To find the biaxial strain in the (001) plane at which LaSe (rock salt) attains a mean nearest-neighbour distance of 3.053 Å, within 0.001 Å, we performed a series of PBE calculations with Quantum ESPRESSO. Since runs are possible only at 0, +0.5, +1 and +1.5 %, the answer is restricted to these values.

The search started from +1 %, which gives a value of 3.046 Å. Being too low, this result called for a second run to establish the direction of change. At +1.5 %, we obtain 3.043 Å. A straight line through the last two results reaches the target at about −0.17 %. The nearest available setting is 0 %, which gives 3.053 Å. This value lies within the tolerance, so the search was complete after three runs.

For completeness, every run discussed in this section is collected in the following table, arranged in the order in which it was carried out.

| strain (%) | mean nearest-neighbour distance (Å) |
|---|---|
| 1 | 3.046 |
| 1.5 | 3.043 |
| 0 | 3.053 |